## Pressure required for a given lattice parameter a of In2PCl (P-6m2)

Calculations with rev-vdW-DF2 in VASP 6.6.1 determine which pressure brings the lattice parameter a of In2PCl (P-6m2) to 4.062 Å, within 0.020 Å. Runs are possible only at the following settings: 0, 2, 4 and 6 GPa.

A first calculation at 0 GPa gives 4.182 Å. 2 GPa is chosen next because the value so far is too high and pressure usually shortens the lattice parameters. It gives 4.118 Å.

A straight line through the last two runs reaches the target at about 3.8 GPa. The nearest available setting is 4 GPa, which gives 4.071 Å. The value is within the tolerance. The search ends.